At what biaxial strain in the (11-20) plane does the in-plane stress of Mg2Zn3CdO6 (P3m1) come to 2.8 GPa, within 0.7 GPa? I answered this with PET-OMat-S calculations in UPET. Only a fixed set of settings was available for the calculations, namely -2.4, -1.2, +1.2 and +2.4 %, so the answer has to be one of these.

I started at -2.4 %, which gives -7.0 GPa.

It is known that more stretching needs more tensile stress. As the result up to this point was too low, this pointed towards +1.2 %, which gave 3.1 GPa. This lies close enough to the target of 2.8 GPa, and the search was therefore stopped after two runs.